This search concerns ZnCd5O6 (P-3m1). We want its volume per atom to come to 13.547 Å³, within 0.030 Å³, by choosing the biaxial strain in the (0001) plane. Each setting is calculated with CHGNet 0.3.0 in the chgnet package. Settings in between cannot be run. The allowed settings are 0, +1.5, +3 and +4.5 %.

The first setting tried is 0 %. It yields 13.028 Å³. So far the result is too low. Since stretching a crystal usually gives it more volume, we move to +3 %. The result is 13.386 Å³. By a straight line through the last two points, the target lies at about +4.3 %. We run at +4.5 %, the nearest setting. This gives 13.541 Å³. The result agrees with 13.547 Å³ within the tolerance. The search ends after three runs.